### The pressure at which V6As5P (P-62m) reaches a target lattice parameter a

At which pressure does the lattice parameter a of V6As5P (P-62m) reach 5.4875 Å, within 0.0060 Å? This is answered by calculations with PBEsol in VASP. Within this protocol, a run can be made at each of 0, 1.5, 3 and 6 GPa, and at no setting outside this list.

A first calculation at 0 GPa returns 5.5470 Å. The value so far is too high. Since pressure usually shortens the lattice parameters, the next run moves to 3 GPa, which gives 5.4884 Å. This is within tolerance: 3 GPa gives 5.4884 Å, close enough to 5.4875 Å. That concludes the search after two runs.